Target band gap within a set of crystals of space group P-31m

Among 9 crystals of space group P-31m, one is sought whose band gap equals 1.38 eV to within 0.06 eV. Calculations with r2SCAN+D3(BJ) in VASP are made for a single candidate at a time.

The volume per atom of each candidate is known from earlier calculations and is listed below.

| candidate | volume per atom (Å³) |
|---|---|
| InSiTe3 | 31.278 |
| AlGeTe3 | 29.738 |
| AlSnTe3 | 32.224 |
| SiBiTe3 | 33.660 |
| Hf2NbTe6 | 29.050 |
| Zr2HfS6 | 22.525 |
| Pt2SnS6 | 20.843 |
| AlPbTe3 | 31.453 |
| MgCd2Cl6 | 23.788 |

Earlier results for crystals of space group P-31m show that those with a larger volume per atom mostly have a smaller band gap, and this guides the choice of candidates. A first calculation, for SiBiTe3, returns 0.97 eV. With the value below the target, a candidate with a smaller volume per atom is needed, and AlSnTe3 (32.224 Å³) gives 0.79 eV. Contrary to expectation, AlSnTe3 takes the value further from the target, which shows that the volume per atom does not determine everything. The search goes on. Since the result is below the target, AlGeTe3 is chosen next for its smaller volume per atom of 29.738 Å³. Its result is 1.37 eV. That matches the target of 1.38 eV to within tolerance, so this crystal is the one sought, found after three runs.